### Finding the strain along [0001] under uniaxial stress at which TeO3 (R-3c) has the desired minimum direct gap

Calculations with PBEsol, run in VASP, are used to find the strain along [0001] under uniaxial stress that gives TeO3 (R-3c) a minimum direct gap of 1.36 eV within 0.01 eV. The runs are restricted to the settings 0, +1, +2 and +3 %. Intermediate values cannot be computed.

A first run is made at +2 %. It gives 1.22 eV. The value is too low, but a single run does not indicate the direction. A second run at +1 % gives 1.29 eV. From a straight line through the last two points, about 0.0 % is expected to meet the target. The nearest setting is 0 %, and it gives 1.36 eV. The target is 1.36 eV, and this result falls within the tolerance. The search ends after three runs.

The table below records each run in the order performed.

| strain (%) | minimum direct gap (eV) |
|---|---|
| 2 | 1.22 |
| 1 | 1.29 |
| 0 | 1.36 |